The task was to find the pressure at which the Fermi velocity of MgZn2Ag (Heusler) reached 12.989 ×10⁵ m/s, within 0.030 ×10⁵ m/s. This was answered with calculations using PW91 in ABINIT. The calculations started from crystal structures that had been relaxed with PBEsol. The available settings were 0, 4, 8 and 12 GPa, and no runs were made at other values.

A first run was made at 0 GPa. It gave 12.733 ×10⁵ m/s. The first result, obtained at the end of the available range, was too low. Only one direction was left to search, and 8 GPa was tried next. It gave 12.921 ×10⁵ m/s. A straight line through the last two runs reached the target at about 10.9 GPa. The nearest available setting was 12 GPa, which gave 13.089 ×10⁵ m/s. The target of 12.989 ×10⁵ m/s lay between the results for 8 GPa and 12 GPa, but neither came within the tolerance. The closest was 8 GPa, with 12.921 ×10⁵ m/s. A straight line between the two results reached the target at about 9.6 GPa.